Target: a uniaxial stress of 2.062 GPa for Ba2YTaO6 (P4/mmm), to within 0.400 GPa. Variable: strain along [110] under uniaxial stress. Calculations: CHGNet 0.3.0, the chgnet package. Calculations are available only at -2, -1, +1 and +2 %.

The search begins at -2 % with a result of -4.408 GPa.

The result is too low. The next setting, +1 %, was taken on the side indicated by the fact that more stretching needs more tensile stress. It gave 1.937 GPa. At +1 %, with 1.937 GPa, the target of 2.062 GPa is met after two runs.